Finding one of the films that contain indium with the wanted band gap

We have been working through 15 films that contain indium to find one with a band gap of 0.78 eV, within 0.06 eV, by calculating the band gap of each candidate in turn with PBEsol in VASP 6.6.1. For each of the candidates, the mean nearest-neighbour distance is available from previous calculations, as shown below.

| candidate | crystal structure | film | mean nearest-neighbour distance (Å) |
|---|---|---|---|
| GaIn2Sb2As(010) | Imm2 | 11.4 Å | 2.7519 |
| MgIn2(010) | C2/m | 4.3 Å | 3.1023 |
| InAs(10-10) | wurtzite | 7.5 Å | 2.5974 |
| In3SbP2(11-20) | P3m1 | 6.5 Å | 2.5831 |
| Ta4InTe4Se4(001) | F-43m | 5.5 Å | 2.6098 |
| Ga3In2As5(010) | Cm | 8.2 Å | 2.4774 |
| ScZnInO4(11-20) | R3m | 3.4 Å | 1.9600 |
| InSe(010) | Pnnm | 22.1 Å | 2.6789 |
| InTe(001) | rock salt | 12.3 Å | 3.0166 |
| AlIn2Cu3O6(100) | C2/m | 14.1 Å | 1.8696 |
| In2Ge(110) | antifluorite | 4.8 Å | 2.9110 |
| GaIn3P4(010) | Cm | 10.2 Å | 2.4362 |
| In2SbP(11-20) | R3m | 8.7 Å | 2.6050 |
| AlInAs2(11-20) | P3m1 | 6.2 Å | 2.4921 |
| In2Pd(010) | I4/mmm | 5.5 Å | 2.8557 |

Within films that contain indium, earlier results show the mean nearest-neighbour distance and the band gap moving in opposite directions for the most part, with a larger mean nearest-neighbour distance mostly meaning a smaller band gap, and this informed the order of the search.

The search opened with In2Ge(110), which gave 0.00 eV. With the value below the target, we moved to AlInAs2(11-20), whose mean nearest-neighbour distance of 2.4921 Å is smaller, and found 0.84 eV. That matches the target of 0.78 eV, and the search was complete.